The aim is to find the biaxial strain in the (001) plane at which SiGe3 (P-4m2) has a volume per atom of 22.482 Å³, to within 0.060 Å³. Each run uses PBEsol in Quantum ESPRESSO. Calculations are available only at 0, +1.2, +2.4 and +3.6 %.

At +2.4 %, the starting point, the result is 22.612 Å³.

The value so far is too high. Since stretching a crystal usually gives it more volume, the next setting is +1.2 %. It gives 22.300 Å³. The search ends without a match. Settings +1.2 % and +2.4 % are neighbours, and their results bracket the target of 22.482 Å³. Neither is within the tolerance. The nearest result is 22.612 Å³, from +2.4 %. Linear interpolation places the target at about +1.9 %.